## Matching a wanted surface energy within films with (110) faces

We are looking among 12 films with (110) faces for one with a surface energy of 0.515 J/m², give or take 0.070 J/m². Each candidate is calculated separately with PBE in VASP.

The table shows the mean nearest-neighbour distance of every candidate, taken from earlier calculations.

```
candidate      crystal structure    film  mean nearest-neighbour distance (Å)
VNiPt(110)                  Imm2   4.3 Å                               2.4266
AgInTe2(110)               I-42d   7.0 Å                               2.7749
NbC(110)             zinc blende   5.1 Å                               2.0367
InAs(110)            zinc blende  17.5 Å                               2.6663
SiO2(110)                  I-42d   7.1 Å                               1.5889
Al3NiAg2(110)             P4/mmm   4.2 Å                               2.5869
YAlSi(110)                  Cmcm  14.9 Å                               2.7250
CsRb(110)              CsCl type   8.1 Å                               5.0826
TiO2(110)               I4_1/amd   6.7 Å                               1.8575
GaCuS2(110)                I-42d   5.7 Å                               2.2514
FeNi3B2(110)                Fmm2   3.6 Å                               1.9427
BiVO4(110)              I4_1/amd   7.8 Å                               1.8327
```

Earlier results for films with (110) faces show that those with a larger mean nearest-neighbour distance mostly have a lower surface energy. We use this to choose the next candidate.

First up is NbC(110), which gives 1.919 J/m². Too high. We move to a larger mean nearest-neighbour distance and take AgInTe2(110), with 2.7749 Å, which gives 0.224 J/m². From the last two results, a straight line gives a mean nearest-neighbour distance of about 2.6482 Å. Closest among the rest is InAs(110) at 2.6663 Å, which gives 0.448 J/m². That is close enough to 0.515 J/m². This crystal is the answer, and the search took three runs.